A target lattice parameter a among crystals of space group P-42m that contain nitrogen

Here's a search through 12 crystals of space group P-42m that contain nitrogen for a lattice parameter a of 4.33 Å (tolerance 0.03 Å). Each lattice parameter a is a PET-OMAD-S calculation in UPET 0.3.1, done one candidate at a time. For each candidate, the mean atomic mass is already available:

| candidate | mean atomic mass (u) |
|---|---|
| Al6GaBN8 | 22.16 |
| B4AsPN2 | 22.14 |
| Al4SbAsN2 | 41.58 |
| In4AsPN2 | 74.15 |
| Al4AsPN2 | 30.23 |
| YAl2InN4 | 39.21 |
| Ga4AsPN2 | 51.60 |
| Sc2Ga5InN8 | 41.59 |
| AlGaIn2N4 | 47.80 |
| Al2GaSbN4 | 37.68 |
| YAl2GaN4 | 33.58 |
| ScAlGa2N4 | 33.43 |

What helps here is that, in earlier results for crystals of space group P-42m that contain nitrogen, a higher mean atomic mass has mostly come with a larger lattice parameter a. So the mean atomic mass can guide which one to check.

Starting with Sc2Ga5InN8, the calculated lattice parameter a is 4.63 Å. That's above the target. Next is Al4AsPN2, whose mean atomic mass is lower at 30.23 u, and it gives 4.95 Å. Al4AsPN2 went in the opposite direction to what the mean atomic mass suggested, so the mean atomic mass is only a rough guide. Since the result is above the target, I picked a crystal with a lower mean atomic mass, B4AsPN2 with 22.14 u, and got 4.14 Å. Going by a straight line through the last two results, the target sits at roughly 24.04 u in mean atomic mass. Next is Al6GaBN8 (22.16 u), the closest match left, at 4.31 Å. It's within the tolerance, so this is the one. Total: four runs.